A crystal of the required minimum direct gap among crystals of space group P3m1

The target was a minimum direct gap of 1.546 eV, with a tolerance of 0.060 eV, and the candidates were 13 crystals of space group P3m1. Each run used PBEsol+D3 in GPAW 26.7.0 and covered a single candidate. The structures used here had first been relaxed with a different method, r2SCAN.

For every candidate, the mean atomic mass had been known beforehand. The table below gave it.

```
candidate    mean atomic mass (u)
MgCd5Te4Se2                104.56
GaAgO2                      52.40
MgCd2Te2Se                  97.22
CaZn5O6                     38.58
Be3Cd3SeS5                  50.29
SnC                         65.36
MgZnO2                      30.42
AgGaS2                      60.43
ZnCdHgS3                    79.09
Zn4TeSeS2                   66.53
GeC                         42.32
Zn2CdHgS4                   71.50
BeCd5Te4Se2                103.28
```

Among crystals of space group P3m1, earlier results showed that the minimum direct gap was mostly smaller where the mean atomic mass was higher. The search followed this trend.

A first run was made for ZnCdHgS3, giving 0.442 eV. The value lay below the target, so the search moved to a lower mean atomic mass. For GeC, with 42.32 u, the calculation gave 3.177 eV. Drawing a straight line through the last two results, we estimated that the target lay at a mean atomic mass of about 64.25 u. The closest remaining candidate was SnC (65.36 u), which gave 0.795 eV. Treating the last two results as lying on a straight line suggested a mean atomic mass of about 58.10 u, so AgGaS2, with 60.43 u, was calculated next, yielding 1.071 eV. According to a straight line through the two latest points, the target corresponded to a mean atomic mass near 51.95 u. We chose GaAgO2, whose mean atomic mass of 52.40 u came closest, and obtained 1.282 eV. The last value fell short of the target, so Be3Cd3SeS5, with its lower mean atomic mass of 50.29 u, was calculated next, giving 1.527 eV. This crystal met the target within the tolerance, and the search ended after six runs.